This section searches 14 crystals of two elements for one with a minimum direct gap of 1.841 eV, within 0.100 eV, calculating one candidate at a time with AM05 in Elk 10.4.9. Before these calculations, all structures had been relaxed with r2SCAN.

Known values of mean atomic mass for all candidates:

| candidate | structure | mean atomic mass (u) |
|---|---|---|
| Rb2Se | antifluorite | 83 |
| ZnSe | zinc blende | 72 |
| SrO | rock salt | 52 |
| HfO2 | fluorite | 70 |
| CdH2 | rutile | 38 |
| TaN | I4_1md | 97 |
| CuI | zinc blende | 95 |
| CaH2 | rutile | 14 |
| CeO2 | fluorite | 57 |
| RbBr | rock salt | 83 |
| CdSe | zinc blende | 96 |
| AlP | wurtzite | 29 |
| MgO | rock salt | 20 |
| CaO | rock salt | 28 |

In earlier results for crystals of two elements, those with a higher mean atomic mass were mostly the ones with a smaller minimum direct gap. This is used to pick the next candidate.

1. Starting with TaN, the calculation gives 0.810 eV.
2. Too low. Moving to a lower mean atomic mass, the next choice is ZnSe (72 u), which yields 1.277 eV.
3. The last two results, joined by a straight line, point to a mean atomic mass of about 42 u. Taking CdH2 (38 u), the closest remaining, gives 1.725 eV.
4. A straight line through the last two results puts the target at a mean atomic mass of about 29 u. Of the candidates left, AlP (wurtzite) comes nearest (29 u), and it gives 2.364 eV.

Search outcome: the results so far and the rule guiding the search indicate that the wanted crystal should have a mean atomic mass between 29 u and 38 u. None of the untried candidates falls in that range. The closest value found was that of CdH2, at 1.725 eV, after four runs.